We search 10 crystals that contain titanium for a density of 5.581 g/cm³, allowing 0.300 g/cm³. The candidates are calculated one after another with PBE, using GPAW.

We already know the mean atomic mass of each candidate. The values are these:

| candidate | structure | mean atomic mass (u) |
|---|---|---|
| ZrTiNb2Si4 | Pmm2 | 54.7 |
| HfTiCu2Si4 | P4mm | 58.2 |
| Hf2Ti2MoN5 | Imm2 | 61.9 |
| TiSnPb2O6 | Fm-3m | 67.7 |
| Ti4O5 | I4/m | 30.2 |
| TiAu | P4/nmm | 122.4 |
| TiTaRu2 | Heusler | 107.7 |
| TiNiSi4 | R-3m | 36.5 |
| HfTiO4 | Cmmm | 48.4 |
| TiNbSiC | P4/mmm | 45.2 |

In crystals that contain titanium, as earlier results show, the density is mostly higher where the mean atomic mass is higher. This points to which candidate to take.

The search starts with HfTiCu2Si4, which gives 6.605 g/cm³. Since the value is too high, we choose HfTiO4, whose mean atomic mass is lower, at 48.4 u. Its result is 6.822 g/cm³. The result for HfTiO4 moved away from the target, against the rule of thumb, so the mean atomic mass is not all that counts. The search continues. Since the value is too high, we choose TiNiSi4, whose mean atomic mass is lower, at 36.5 u. Its result is 4.063 g/cm³. The linear estimate from the last two results is a mean atomic mass of about 43.0 u. Of the crystals left, TiNbSiC, at 45.2 u, is nearest, and it gives 5.482 g/cm³. This crystal meets the target of 5.581 g/cm³ within the tolerance, so it is the one we wanted.